For Mg3ZnO4 (Pm-3m), find the share of Mg replaced by Sn that gives a volume per atom of 9.60 Å³, within 0.30 Å³. Method PBEsol, program VASP 6.6.1. The settings are limited to 0, 33.3, 66.7 and 100 %.

Beginning at 66.7 %: 13.27 Å³.

The result is too high. To find the direction, a run at 100 % follows: 14.66 Å³.

The last step moved away from the target, so 33.3 %, on the other side, is tried. It gives 11.59 Å³.

Moving further the same way, to 0 %: 9.45 Å³.

This lies within tolerance. No further runs are needed.

Below is every run from this text, in run order.

<table>
<tr><th>share replaced (%)</th><th>volume per atom (Å³)</th></tr>
<tr><td>66.7</td><td>13.27</td></tr>
<tr><td>100</td><td>14.66</td></tr>
<tr><td>33.3</td><td>11.59</td></tr>
<tr><td>0</td><td>9.45</td></tr>
</table>